This section describes a search among 15 indium-doped crystals for a maximum gap near the Fermi level of 1.85 eV (tolerance 0.10 eV). Candidates were calculated sequentially with HSE06 in the unnamed code.

The distance to the site's neighbours of each candidate, as known from earlier calculations, is listed in the table below.

```
candidate     crystal structure                      defect  mean distance to neighbours (Å)
SiGe4SnN8                   I-4  In-doped, cell of 28 atoms                           2.0974
ZnAg2SiS4                    Pc  In-doped, cell of 32 atoms                           2.6386
Zn2AlCuTe4                I-42m  In-doped, cell of 40 atoms                           2.7887
BP                  zinc blende  In-doped, cell of 54 atoms                           2.3040
La2Zn2SbAsO2               P4mm  In-doped, cell of 32 atoms                           2.9225
Al4C3                      R-3m  In-doped, cell of 63 atoms                           2.0602
BaSi2                    P4_332  In-doped, cell of 24 atoms                           2.6394
LiTaO3                      R3c  In-doped, cell of 40 atoms                           2.1143
ZnCuAgSnTe4                 I-4  In-doped, cell of 32 atoms                           2.8002
MgPb5Se4S2                 C2/m  In-doped, cell of 48 atoms                           3.0135
Mg3BN3                 P6_3/mmc  In-doped, cell of 56 atoms                           1.9109
CdP2                     Pna2_1  In-doped, cell of 24 atoms                           2.6155
ScVO4                    I4_1/a  In-doped, cell of 24 atoms                           2.0832
MgTe                        R3m  In-doped, cell of 42 atoms                           2.9871
ZrO2                     P2_1/c  In-doped, cell of 48 atoms                           2.2340
```

Earlier results for indium-doped crystals show that those with a larger distance to the site's neighbours mostly have a smaller maximum gap near the Fermi level, and this trend was used to guide the choice of candidates.

1. The first candidate is In-doped ZnAg2SiS4, for which the maximum gap near the Fermi level comes out at 1.53 eV.
2. Since the result is too low, a candidate with a smaller distance to the site's neighbours was selected, namely In-doped CdP2 (2.6155 Å), which gives 1.91 eV.

This crystal meets the requirement, and no further candidates were examined.